At which isotropic strain does the shortest interatomic distance of KCl (rock salt) come to 3.13 Å, within 0.01 Å? We settle this by calculations with PBE in the unnamed code. Calculations are available only at the following settings: -2, -1, 0, +1.5 and +2.5 %.

At +1.5 %, the first run gives 3.24 Å. With the result too high, we can rely on a simple physical fact: stretching the lattice lengthens the bonds. The setting that this suggests next is −1 %, and it gives 3.16 Å. A linear estimate from the last two points puts the target near −1.9 %, so we run at −2 %, the closest setting, and obtain 3.13 Å. That is close enough to the target of 3.13 Å, and the search stops.

The table below lists every run described above, in the order in which it was carried out.

| strain (%) | shortest distance (Å) |
|---|---|
| 1.5 | 3.24 |
| −1 | 3.16 |
| −2 | 3.13 |